The task is to find a crystal with an effective electron mass of 2.68 mₑ, within 0.05 mₑ, among 8 crystals that contain platinum. Calculations run one by one with r2SCAN in the unnamed code.

For each candidate, the band gap is already known from earlier calculations. The values are:

| candidate | band gap (eV) |
|---|---|
| Cs2PtF6 (Fm-3m) | 3.35 |
| SrPtS2O (Cmcm) | 0.45 |
| ScPtSb (half-Heusler) | 0.75 |
| K2PtC2 (P-3m1) | 1.06 |
| HfPtSn (half-Heusler) | 1.05 |
| Cs2PtClF5 (I4mm) | 2.87 |
| HfPtSi (half-Heusler) | 1.45 |
| Zr4Hf2Ni3Pt3Ge6 (P-4m2) | 0.54 |

For crystals that contain platinum, earlier results link band gap and effective electron mass. A larger band gap mostly means a larger effective electron mass. The next candidate is chosen on that basis.

1. Candidate 1 is HfPtSi. The calculated effective electron mass is 1.04 mₑ.
2. Too low. So the next pick has a larger band gap. Cs2PtF6, with 3.35 eV, gives 2.66 mₑ.

This crystal fits. The search is complete after two runs.